# Finding a suitable mean nearest-neighbour distance among crystals that contain titanium

This example shows how to search 14 crystals that contain titanium for a mean nearest-neighbour distance of 2.1037 Å, to within 0.0300 Å, by calculating the mean nearest-neighbour distance of one candidate at a time with SevenNet-0+D3(BJ) in SevenNet.

The following table gives the mean atomic mass of each candidate. These values are already known.

| candidate | structure | mean atomic mass (u) |
|---|---|---|
| TiZn2SnO6 | R3 | 39.3 |
| Rb2Ti2Cu2PN3 | Fmm2 | 46.7 |
| HfTi2Ni3Sn3 | Imm2 | 89.6 |
| Lu4Ti3O12 | R-3 | 54.5 |
| TiSi2O6 | C222 | 22.2 |
| ZrTiPb2O6 | I4/m | 64.9 |
| Ti2SnO6 | C222 | 34.5 |
| PbTiO3 | Amm2 | 60.6 |
| Ba2ZrTiO6 | Pmm2 | 51.0 |
| Ba3ZrTi2O9 | P-3m1 | 49.5 |
| TiSnS4 | P3m1 | 49.1 |
| Sr2ZrTiO6 | Pmm2 | 41.0 |
| TiSi3O8 | C2/m | 21.7 |
| TiSiO4 | Cmmm | 23.3 |

In earlier results for crystals that contain titanium, the mean atomic mass and the mean nearest-neighbour distance mostly rise together, with a higher mean atomic mass going with a larger mean nearest-neighbour distance. This tells us which candidate to pick.

The search starts with TiSi2O6, for which we obtain 1.6451 Å. Since the value is too low, we look for a higher mean atomic mass. Lu4Ti3O12 has 54.5 u, and its result is 1.9954 Å. The last two results define a straight line that reaches the target at a mean atomic mass of about 64.5 u. ZrTiPb2O6, with 64.9 u, is the closest of the remaining crystals, and it gives 2.1244 Å. That is close enough to the target of 2.1037 Å, so the search ends with this crystal.